Finding a crystal with a chosen elastic constant C44 among crystals that contain magnesium

We search 11 crystals that contain magnesium for an elastic constant C44 of 11 GPa. The tolerance is 1 GPa. Candidates are calculated one at a time with PET-MAD-S 1.6+D3(BJ) in UPET 0.3.1.

Earlier calculations give the mean nearest-neighbour distance of each candidate. The table lists these values.

```
candidate   structure  mean nearest-neighbour distance (Å)
Mg5Te4S         I-4m2                                 2.69
MgHgS2          P-4m2                                 2.47
MgZn3S4          P3m1                                 2.34
MgCl2            R-3m                                 2.50
MgHgTeSe          R3m                                 2.68
MgSiO3            R-3                                 1.80
Mg2BrCl3         P3m1                                 2.53
MgZn4Se2S3        R3m                                 2.36
MgZnCl4         P-4m2                                 2.31
MgBr2            R-3m                                 2.67
MgZn6Se7          R3m                                 2.45
```

Earlier results for crystals that contain magnesium show a trend. Those with a larger mean nearest-neighbour distance mostly have a lower elastic constant C44. We use this to guide the choice. We start with MgSiO3. The result is 112 GPa. We are above the target. We pick a crystal with a larger mean nearest-neighbour distance. That is MgBr2, with 2.67 Å, and it gives 6 GPa. The last result is too low. So the next candidate has a smaller mean nearest-neighbour distance: Mg2BrCl3, at 2.53 Å. It gives 8 GPa. Linear estimate from the last two results: mean nearest-neighbour distance about 2.32 Å. Closest remaining candidate MgZnCl4 (2.31 Å) gives 10 GPa. The target was 11 GPa. This crystal meets it, so the search stops here.